**How the lattice parameter b of ZrHfS4 (single layer) responds to share of S replaced by Se**

At which share of S replaced by Se does ZrHfS4 (single layer) have a lattice parameter b of 6.2969 Å, to within 0.0090 Å? We address this with PBEsol calculations in GPAW. Calculations could be carried out at 0, 25, 50, 75 and 100 % and at no other settings.

The first run, at 50 %, gives 6.3435 Å. The target is lower than this. A second point at 100 % is taken to find the direction. It returns 6.4431 Å. A straight line through the last two runs reaches the target at about 27 %. The nearest available setting is 25 %. It gives 6.2988 Å. The result is within the tolerance. No further runs are needed.

The following table repeats each run from the text above in sequence.

| share replaced (%) | b (Å) |
|---|---|
| 50 | 6.3435 |
| 100 | 6.4431 |
| 25 | 6.2988 |